Volume per atom of MnFeCo3Pd3 (P4mm) as a function of biaxial strain in the (001) plane

At which biaxial strain in the (001) plane does the volume per atom of MnFeCo3Pd3 (P4mm) reach 13.362 Å³, within 0.008 Å³? We answer this with calculations using PBE in Quantum ESPRESSO. For this question, the set of allowed settings is fixed: -0.8, 0, +0.8 and +1.6 %.

Starting at 0 %, the calculation gives 13.256 Å³. At this point the result is too low. It is known that stretching a crystal usually gives it more volume. Applying this, the next setting is +0.8 %, and the run gives 13.310 Å³. A straight line through the last two runs reaches the target at about +1.57 %. The nearest available setting is +1.6 %, and it gives 13.360 Å³. No further runs are needed, because this value is within the tolerance. In total, the search took three runs.

The runs described in this section appear in the table below, in the order in which they were carried out.

| strain (%) | volume per atom (Å³) |
|---|---|
| 0 | 13.256 |
| 0.8 | 13.310 |
| 1.6 | 13.360 |